We want the biaxial strain in the (001) plane at which Al3GaAs2P2 (Pm) has a density of 3.30 g/cm³, to within 0.01 g/cm³. The runs below use PBE in Quantum ESPRESSO 7.5. Only the settings -1, 0, +1 and +2 % can be used here, so any value in between has to be judged from these runs.

The first run, at −1 %, gives 3.44 g/cm³. The current value is too high, and stretching a crystal usually lowers its density. This points to 0 % as the next setting. The run gives 3.39 g/cm³.

A linear estimate from the last two runs puts the target near +1.8 %. We run at +2 %, the closest available setting, and get 3.30 g/cm³. That result is close enough to the target, and the search ends.